**A step-by-step screen of crystals that contain oxygen for a wanted band gap**

Suppose we need a crystal with a band gap of 2.96 eV, within 0.20 eV, and we have 16 crystals that contain oxygen to choose from. The band gap is calculated with LDA in the unnamed code, one candidate at a time.

Before calculating anything, we collect the known mean atomic mass of every candidate in a table.

```
candidate	structure	mean atomic mass (u)
SrHfO3	I4/mcm	63
NaNbO3	P4/mbm	33
CrBrO	Pmmn	49
SiO2	Fd-3m	20
CoO	rock salt	37
Na2MoO4	spinel	29
KTaO3	cubic perovskite	54
Cs2O	R-3m	94
SrWO4	I4_1/a	56
Ta2O5	C2/m	63
AlPO4	I-4	20
PbO2	I-42d	80
K2SO4	Pnma	25
HgO	P3_121	108
SrO2	Pnma	40
SnO2	Pnma	50
```

We can let earlier results guide the search. Among crystals that contain oxygen, those with a higher mean atomic mass have mostly shown a smaller band gap.

A first calculation for KTaO3 gives 2.13 eV. The result is too low. Following our rule, we turn to SrO2, which has a lower mean atomic mass of 40 u, and obtain 2.78 eV. That is close enough to 2.96 eV, which makes this crystal the one we wanted. We needed two runs to find it.